We look for the crystal among 12 films that contain aluminium whose ionisation energy is 5.0 eV, within 0.1 eV, and calculate the ionisation energy of one candidate at a time with PBEsol in GPAW. Earlier calculations give the mean nearest-neighbour distance of each candidate, as the table below lists.

```
candidate           crystal structure    film  mean nearest-neighbour distance (Å)
AlInS3(11-20)                     R3c   9.4 Å                                2.344
Al2CS(11-20)                     P3m1   8.6 Å                                2.005
Al2BAs3(11-20)                   P3m1   7.6 Å                                2.243
GaAlSb2(11-20)                    R3m   4.3 Å                                2.609
Al2InP3(100)                    I-4m2   7.9 Å                                2.377
TaAlO4(001)                      P2/c   7.3 Å                                1.868
Al2O3(001)                       C2/m   5.5 Å                                1.759
AlGa3In2As6(10-10)               P31m  12.3 Å                                2.475
AlGa4As5(010)                      Cm   4.0 Å                                2.408
CaAl2Si2(11-20)                 P-3m1   8.3 Å                                2.569
Al4SbAs2P(010)                     Cm  10.2 Å                                2.425
AlInBiP(11-20)                    R3m   8.6 Å                                2.493
```

Earlier results indicate that, within films that contain aluminium, the ionisation energy is mostly lower where the mean nearest-neighbour distance is larger. This trend guides the selection.

A calculation for Al2InP3(100), the first candidate, yields 5.5 eV. The value lies above the target, and CaAl2Si2(11-20), with a larger mean nearest-neighbour distance of 2.569 Å, comes next. The calculation yields 3.9 eV. The last two results, joined by a straight line, reach the target at a mean nearest-neighbour distance of about 2.437 Å. Next comes Al4SbAs2P(010), the closest left at 2.425 Å, which gives 5.2 eV. The linear estimate from the two latest results points to a mean nearest-neighbour distance near 2.447 Å. The closest remaining candidate is AlGa3In2As6(10-10), at 2.475 Å, which yields 5.0 eV. The search therefore ends with this crystal, after four runs.